The aim here is to find the biaxial strain in the (001) plane at which HfTiNb2N4 (P2/m) has a density of 9.38 g/cm³, to within 0.01 g/cm³, using PBEsol in VASP. We can run calculations at -0.75, 0, +0.75 and +1.5 %, and at no other settings.

The first run, at 0 %, gives 9.32 g/cm³. So far the value is too low. Since stretching a crystal usually lowers its density, the next run moves to the side that this points to, with -0.75 %, and gives 9.39 g/cm³. With the result inside the tolerance around the target of 9.38 g/cm³, the search is complete.